From a set of 13 crystals of space group P4/mmm that contain oxygen, a crystal with a density of 6.8 g/cm³, within 0.2 g/cm³, is to be found. For this, SevenNet-l3i5 calculations in SevenNet are carried out on one candidate after another. For all candidates, the mean atomic mass is available beforehand, as listed below.

| candidate | mean atomic mass (u) |
|---|---|
| Ba3TaRu2O9 | 63 |
| LaYGa2O6 | 46 |
| Sr2TiNbO6 | 41 |
| Sr2NbSbO6 | 49 |
| BaSrO2 | 64 |
| Ba2LaAg3O6 | 69 |
| HfNb2Pb3O9 | 75 |
| Ca2TiVO6 | 27 |
| BaCa2PbO | 88 |
| BaAl2SnO6 | 41 |
| Ca3MgO4 | 26 |
| NbRuPb2O6 | 70 |
| Ba3Zr2HfO9 | 61 |

For crystals of space group P4/mmm that contain oxygen, the density is mostly higher where the mean atomic mass is higher, according to earlier results. This relation informs the selection.

The first calculation concerns NbRuPb2O6. Its density comes out at 8.7 g/cm³. As the value is too high, a candidate with a lower mean atomic mass is selected, namely Sr2NbSbO6, with 49 u. Its result is 5.6 g/cm³. A straight line through the last two results puts the target at a mean atomic mass of about 57 u. Of the remaining candidates, Ba3Zr2HfO9 comes closest (61 u), and it gives 6.7 g/cm³. The crystal thus meets the target of 6.8 g/cm³, and the search concludes.